The Fermi velocity of ReW2 (Fmmm) as a function of biaxial strain in the (001) plane

At what biaxial strain in the (001) plane does the Fermi velocity of ReW2 (Fmmm) reach 6.74 ×10⁵ m/s within 0.02 ×10⁵ m/s? Runs with PBEsol in PySCF 2.15.1 settle this. Calculations are available only at -1, 0, +1 and +2 %, so the answer must be chosen from these settings.

The first run, at 0 %, gives 6.93 ×10⁵ m/s. With the value above the target and no slope available from one run, a second run is made at −1 %, giving 7.12 ×10⁵ m/s. A straight line through the last two runs reaches the target near +1.0 %. The nearest available setting, +1 %, gives 6.78 ×10⁵ m/s. Still short of the target, the search continues in the same direction at +2 %, which yields 6.68 ×10⁵ m/s. With 6.74 ×10⁵ m/s lying between the results for the adjacent settings +1 % and +2 %, and neither result within the tolerance, no setting qualifies. The result for +1 %, 6.78 ×10⁵ m/s, is the closest. Linear interpolation suggests about +1.4 % as the setting that would reach the target.